### Strain along [100] under uniaxial stress as a control parameter for the transverse strain of Ti3CrC2N2 (Cmmm)

The aim was to identify the strain along [100] under uniaxial stress at which Ti3CrC2N2 (Cmmm) has a transverse strain of -0.11 %, within 0.03 %. To this end, SevenNet-l3i5 calculations were carried out with SevenNet 0.13.0. Only the settings -1, -0.5, +0.5 and +1 % could be sampled in the calculations.

A value of 0.13 % resulted from the initial run at -0.5 %. The value obtained so far was too high. Since a crystal that is stretched in one direction usually shrinks across it, the search moved to +0.5 %, which gave -0.13 %. The deviation from the target of -0.11 % is smaller than the tolerance, and the search was stopped at this point. Exactly -0.11 % would be reached at approximately +0.423 %, as estimated by interpolation between the runs.